**Selecting one of the crystals of four elements by effective hole mass**

This section searches 11 crystals of four elements for one with an effective hole mass of 1.3 mₑ within 0.1 mₑ. Each candidate's effective hole mass is calculated in turn with PBE+rVV10L, using VASP. Prior to these calculations, all structures had been relaxed using PBE. Earlier calculations give the following values of minimum direct gap for the candidates.

```json
[
  {"candidate": "CsTlIBr", "structure": "P4/mmm", "minimum direct gap (eV)": 2.74},
  {"candidate": "ScAlGa2N4", "structure": "R3m", "minimum direct gap (eV)": 1.98},
  {"candidate": "TiSnPb2O6", "structure": "R3m", "minimum direct gap (eV)": 2.55},
  {"candidate": "Sr2HfTiO6", "structure": "Amm2", "minimum direct gap (eV)": 3.22},
  {"candidate": "ZrHf2Pb3O9", "structure": "Cmm2", "minimum direct gap (eV)": 2.50},
  {"candidate": "Y6ScInN8", "structure": "P2/m", "minimum direct gap (eV)": 0.49},
  {"candidate": "MgAlInO4", "structure": "R3m", "minimum direct gap (eV)": 2.63},
  {"candidate": "CsTlHBr", "structure": "P4mm", "minimum direct gap (eV)": 1.73},
  {"candidate": "Ti2GePbO6", "structure": "I4mm", "minimum direct gap (eV)": 2.52},
  {"candidate": "NaLuSeS", "structure": "I4_1md", "minimum direct gap (eV)": 1.92},
  {"candidate": "TiSnPb2O6", "structure": "P4mm", "minimum direct gap (eV)": 2.07}
]
```

Previous results show a tendency, within crystals of four elements, for a larger minimum direct gap to go with a larger effective hole mass. This informs the order in which candidates are examined.

TiSnPb2O6 (P4mm) is taken first, and its effective hole mass is 0.6 mₑ.

This is too low, so a crystal with a larger minimum direct gap comes next: CsTlIBr, whose minimum direct gap is 2.74 eV. It gives 0.6 mₑ.

Since the result is below the target, Sr2HfTiO6 is chosen next for its larger minimum direct gap of 3.22 eV. Its result is 1.4 mₑ.

Sr2HfTiO6 gives 1.4 mₑ, close enough to 1.3 mₑ. The search took three runs.